Among 11 crystals of space group C222, we looked for one with a density of 4.4 g/cm³, allowing 0.2 g/cm³, and evaluated the candidates one by one with r2SCAN in VASP 6.6.1. For each candidate the mean atomic mass was known beforehand, as the table shows.

```
candidate     mean atomic mass (u)
InBSb2                          92
Zr2GeO6                         39
Al6AsP5                         33
Sc4Cu2AsPSe4                    61
V2O                             39
Ga6AsP5                         54
In6AsP5                         77
Hf2GeO6                         58
Ti8CN3                          36
Hf3TaSi8                        78
Mg2ZnCd3Te6                    101
```

For crystals of space group C222, earlier results show a higher density mostly where the mean atomic mass is higher, so this trend guides the search.

A first calculation for Al6AsP5 yields a density of 2.6 g/cm³. Since the result is too low, we chose Hf2GeO6, whose mean atomic mass is higher at 58 u, and obtained 4.5 g/cm³. This is within the tolerance, so the crystal sought has been found after two runs.